# Screening crystals that contain copper for a target elastic constant C12

The question is which of 13 crystals that contain copper reaches an elastic constant C12 of 97 GPa within 4 GPa. Calculations with SevenNet-l3i5 in SevenNet 0.13.0 address one candidate at a time.

The table below lists the formation energy of every candidate, taken from earlier calculations.

```
candidate	structure	formation energy (eV/atom)
Cu2SiSnO4	P-3m1	-0.965
CuAuSnBi	P3m1	-0.056
Al2Cu3Ag3	R-3m	-0.050
Cu3Pd3Sn2	R-3m	-0.238
ZrCdCu2Se4	I-42m	-0.574
Sc2V2CuIr	P4/mmm	-0.169
NbCo3Cu3Ru	P-4m2	0.137
Co2Cu3	R-3m	0.020
Sc3CuO	Pm-3m	-1.398
SrCaCu2O4	P4/mmm	-1.749
Ti2CuRu	P4/mmm	-0.454
Sr2Cu2SeSF2	P4mm	-2.071
Ni3Cu3Sn2	R-3m	-0.084
```

Among crystals that contain copper, a higher formation energy mostly goes with a higher elastic constant C12, according to earlier results. The search uses this. Candidate 1, Cu3Pd3Sn2: elastic constant C12 139 GPa. Above target. Cu2SiSnO4, whose formation energy is lower at -0.965 eV/atom, gives 99 GPa. With a target of 97 GPa, this crystal meets the criterion, and no further crystals are needed.